Among 8 crystals that contain calcium, we look for a density of 6.064 g/cm³, within 0.100 g/cm³. Calculations with PBEsol in VASP 6.6.1 test the candidates one after another. Each candidate comes with a known mean atomic mass:

| candidate | mean atomic mass (u) |
|---|---|
| Ca2TiNbO6 (P4/mmm) | 31.69 |
| Ba2CaTeO6 (I4/m) | 53.83 |
| CaPbBi2 (P4/mmm) | 166.31 |
| Ca2MnPbO6 (I4/m) | 43.83 |
| Ca4Li5Al3 (P2/m) | 23.00 |
| CaCoO3 (cubic perovskite) | 29.40 |
| BaCaMg4P4 (P2/m) | 39.85 |
| Ca3VAs2C (P-6m2) | 47.58 |

Earlier results for crystals that contain calcium show a trend. Those with a higher mean atomic mass mostly have a higher density. This guides the choice.

1. The search begins with BaCaMg4P4. It gives 2.886 g/cm³.
2. Below target, so the search turns to a higher mean atomic mass. Ba2CaTeO6 has 53.83 u and gives 6.083 g/cm³.

The result matches 6.064 g/cm³ within the tolerance. The search among the crystals stops here.